AlGaIn2N4 (Pc): finding the biaxial strain in the (001) plane that gives a chosen band gap

At what biaxial strain in the (001) plane does the band gap of AlGaIn2N4 (Pc) reach 0.936 eV, within 0.009 eV? Calculations with PBEsol in VASP 6.6.1 answer this question. Runs are possible at -1.6, -0.8, 0, +0.8 and +1.6 % and at no other setting.

We begin at +0.8 %. The result is 0.801 eV.
This is too low. One run does not show which way to go, so a second run follows at 0 %. It gives 0.876 eV.
By a linear estimate, the target lies at about −0.64 %. The closest setting we can use is −0.8 %, which gives 0.919 eV.
The last step went the right way but not far enough. The next run, further on at −1.6 %, gives 0.941 eV.
With this result the target is met within the tolerance. In total the search took four runs.
The exact target of 0.936 eV would lie at roughly −1.418 %, by interpolation between the runs.